# Mean nearest-neighbour distance of SiSnC2 (P6_3mc) as a function of biaxial strain in the (0001) plane, and where it meets the target

The question here is at which biaxial strain in the (0001) plane the mean nearest-neighbour distance of SiSnC2 (P6_3mc) reaches 1.9434 Å, within 0.0010 Å. I answered it with PBE+D3(BJ) calculations in SIESTA. I should say that runs are possible at -2.4, -1.6, -0.8 and 0 % and at nothing in between.

Starting at −1.6 %, the result was 1.9512 Å. The value so far is too high. Since stretching a crystal usually moves its atoms apart, the next setting belongs on the side that corrects this, so I tried −2.4 %, which gives 1.9441 Å. This result is close enough to 1.9434 Å, so no further runs are needed. The search took two runs in total.